### A target minimum direct gap among crystals of space group P3m1

A minimum direct gap of 1.4 eV, within 0.1 eV, is the target for a search among 8 crystals of space group P3m1. Each candidate is calculated in turn with RPBE in GPAW 26.7.0.

Listed below is the mean nearest-neighbour distance of every candidate, as known from earlier calculations.

| candidate | mean nearest-neighbour distance (Å) |
|---|---|
| AlInP2 | 2.45 |
| Al2InP3 | 2.42 |
| Al2InSb3 | 2.74 |
| Al5InSb6 | 2.72 |
| Al5InP6 | 2.41 |
| Zn2TeSe | 2.57 |
| Al5InAs6 | 2.51 |
| ScInN2 | 2.14 |

A trend is known from earlier results for crystals of space group P3m1: a larger mean nearest-neighbour distance mostly goes with a smaller minimum direct gap. It is applied here to guide the choice. The first candidate is Al2InP3, with a calculated minimum direct gap of 1.7 eV. As the last value lies above the target, Al5InAs6, with a larger mean nearest-neighbour distance of 2.51 Å, follows. It yields 0.9 eV. The last two results, joined by a straight line, point to a mean nearest-neighbour distance of about 2.45 Å. The candidate AlInP2, with 2.45 Å, lies closest and gives 1.5 eV. This result is close enough to 1.4 eV, and the crystal is taken as the one sought. In total, three runs were made.